The biaxial strain in the (001) plane that gives Sn4TeSeS2 (Pm) a chosen volume per atom

The task is to find a biaxial strain in the (001) plane for Sn4TeSeS2 (Pm). At that biaxial strain in the (001) plane, the volume per atom should be 29.53 Å³, within 0.09 Å³. Calculations with rVV10 in the unnamed code answer this. The settings at which a calculation may be performed are restricted to -2.4, -1.2, 0, +1.2 and +2.4 %.

The first run is at 0 %. It gives 29.08 Å³.

So far the result was too low. It is known that stretching a crystal usually gives it more volume. That pointed to +1.2 % as the next setting. The run gave 29.53 Å³. The value is close enough to the target. No further runs are needed.